It is to be found which of 12 crystals that contain germanium reaches a Debye temperature of 379.31 K to within 20.00 K. For this, PET-MAD-S 1.6 calculations in UPET are run on one candidate at a time. The mean atomic mass of each candidate is already known and is listed below.

| candidate | structure | mean atomic mass (u) |
|---|---|---|
| CsNaGeF6 | F-43m | 38 |
| Ge7Pb3 | Cm | 113 |
| ZnAg2GeTe2Se2 | P1 | 96 |
| Si8GeC3 | Cm | 28 |
| NbGe2 | I4/mmm | 79 |
| Si10GeSn | Pm | 39 |
| Li8GeO6 | P6_3cm | 15 |
| Mg8Si3Ge | Pm-3m | 29 |
| Si4Ge7Sn3 | R3m | 70 |
| Si4Ge3C | P-43m | 43 |
| TaNb2Ge6 | C222 | 89 |
| Zr3TaSi2Ge2 | Pm | 82 |

Among crystals that contain germanium, a higher mean atomic mass has mostly been found together with a lower Debye temperature in earlier results. The choice of the next candidate is guided by this. A first calculation was made for ZnAg2GeTe2Se2, giving 179.98 K. Since the result was too low, Si4Ge7Sn3 was chosen next for its lower mean atomic mass of 70 u. A value of 311.80 K was obtained. The value is too low. The search moves to a lower mean atomic mass. For Si4Ge3C, with 43 u, the result is 513.68 K. At this stage the search is considered complete, with no crystal found. The results so far, read together with the search rule, point to a mean atomic mass between 43 u and 70 u. No untried candidate is located in that range. Of all the results, the one for Si4Ge7Sn3 came closest, at 311.80 K. The total effort amounted to three runs.